Crystals that contain scandium: picking a crystal with the desired formation energy

There are 12 crystals that contain scandium to choose from, and the goal is a formation energy of -1.9703 eV/atom within 0.0700 eV/atom. Candidates are calculated in turn with PBEsol in Quantum ESPRESSO 7.5. Earlier calculations already provide the volume per atom of all candidates:

```json
[
  {"candidate": "ScAlCdAg", "structure": "F-43m", "volume per atom (Å³)": 18.25},
  {"candidate": "ScPb3B3", "structure": "R3m", "volume per atom (Å³)": 22.72},
  {"candidate": "Y2Sc5AlN8", "structure": "C222", "volume per atom (Å³)": 11.72},
  {"candidate": "ScAlN2", "structure": "P-4m2", "volume per atom (Å³)": 12.27},
  {"candidate": "KScHf2O6", "structure": "Amm2", "volume per atom (Å³)": 13.53},
  {"candidate": "Sc6InN7", "structure": "R-3m", "volume per atom (Å³)": 11.33},
  {"candidate": "ScTi3N4", "structure": "Cmmm", "volume per atom (Å³)": 9.67},
  {"candidate": "ScGaIn4N6", "structure": "Cm", "volume per atom (Å³)": 14.44},
  {"candidate": "YScGaN3", "structure": "Cmmm", "volume per atom (Å³)": 11.91},
  {"candidate": "RbScRu2O6", "structure": "I-42m", "volume per atom (Å³)": 11.44},
  {"candidate": "Sc2InN3", "structure": "I4/mmm", "volume per atom (Å³)": 11.63},
  {"candidate": "YScAl2N4", "structure": "P4mm", "volume per atom (Å³)": 10.91}
]
```

In earlier results for crystals that contain scandium, the volume per atom and the formation energy mostly rise together. A larger volume per atom therefore points to a higher formation energy, and that guides the choice.

The search begins with YScAl2N4, which gives -1.4702 eV/atom. That is too high, so the next pick has a smaller volume per atom: ScTi3N4, with 9.67 Å³. It gives -1.9951 eV/atom. That result is within the tolerance of the target, so this is the crystal the search was after.